This section searches for the biaxial strain in the (001) plane that brings the minimum optical phonon frequency of NiSi2 (fluorite) to 302.1 cm⁻¹, to within 0.6 cm⁻¹, using WC calculations in SIESTA. Only the settings -1.5, -0.75, 0, +0.75 and +1.5 % are available for runs.

Starting at 0 %, the calculation gives 312.4 cm⁻¹. The value is above the target, and a single run does not show which way to go. A second run at -0.75 % gives 314.4 cm⁻¹.

The result moved further from the target, so the next setting is +1.5 %, on the other side. It gives 302.3 cm⁻¹. Since this falls within the tolerance, the search is complete after three runs.